### Searching crystals of space group P-4m2 for a wanted minimum direct gap

I am looking for a crystal among 8 crystals of space group P-4m2 whose minimum direct gap is 2.111 eV, within 0.070 eV. Each candidate is calculated in turn with r2SCAN in VASP 6.6.1. Earlier calculations already give the volume per atom for every candidate. These values are collected in the following table.

| candidate | volume per atom (Å³) |
|---|---|
| YGaP2 | 25.55 |
| Pb2SeS | 37.96 |
| YGaAs2 | 28.21 |
| HfSn3O8 | 11.23 |
| ZnCdSe2 | 25.66 |
| Ga3AgAs2Te2 | 26.52 |
| In3AgP2Te2 | 29.59 |
| YGaN2 | 14.65 |

For crystals of space group P-4m2, those whose volume per atom is larger have mostly had a minimum direct gap that is smaller, according to earlier results. That guides which candidate comes next.

The first candidate is YGaP2, and its minimum direct gap comes out as 0.754 eV.

Below target. The next choice is HfSn3O8, with a smaller volume per atom of 11.23 Å³, giving 2.159 eV.

The search is complete after two runs, since this crystal is the one that was looked for.